This part of the data set asks at which pressure the band gap of GaInO3 (C2/m) reaches 1.71 eV, within 0.02 eV. The answer comes from calculations with AM05 in VASP. The geometries were not relaxed with the method used for the values here, but with r2SCAN. Calculations exist at 0, 4, 8 and 16 GPa. Settings in between were not run.

Starting at 0 GPa, the calculation gives 1.53 eV. The search started at one end of the available settings. That first value is too low, so the remaining candidates all lie on one side, and 4 GPa comes next. Its result is 1.63 eV. A straight line through the last two runs reaches the target at about 7.2 GPa. The nearest available setting is 8 GPa, which gives 1.71 eV. This meets the target of 1.71 eV within the tolerance. The search took three runs in total.